### Search over biaxial strain in the (11-20) plane for a chosen density of K3I2Cl (P-3m1)

PBEsol calculations in the unnamed code are used to find the biaxial strain in the (11-20) plane at which K3I2Cl (P-3m1) has a density of 2.845 g/cm³, to within 0.008 g/cm³. Calculations can be done at -2.4, -1.2, 0, +1.2 and +2.4 % only.

The first run, at 0 %, gives 2.928 g/cm³. So far the result is too high. Because stretching a crystal usually lowers its density, the search moves to +1.2 %. The result there is 2.888 g/cm³. The last two points put the target near +2.5 % on a straight line. Run at +2.4 %, the nearest available, gives 2.848 g/cm³. That is near enough to 2.845 g/cm³, so the search ends after three runs.